Finding the pressure that gives CaHf2PbO6 (P4/mmm) a chosen mean nearest-neighbour distance

For CaHf2PbO6 (P4/mmm), we look for the pressure that gives a mean nearest-neighbour distance of 2.185 Å, to within 0.001 Å. Each run is a PBEsol calculation in VASP 6.6.1. We can carry out runs at 0, 1.5, 3 and 6 GPa and at no other settings.

The first run, at 0 GPa, gives 2.208 Å. So far the value is too high. Physics gives a clear hint here: pressure usually brings the atoms closer together. Following that hint, we move to 1.5 GPa and obtain 2.202 Å. Drawing a straight line through the last two results, we expect the target at roughly 5.7 GPa. We run at 6 GPa, the closest available setting, and obtain 2.185 Å. This is within the tolerance, and the search ends here after three runs.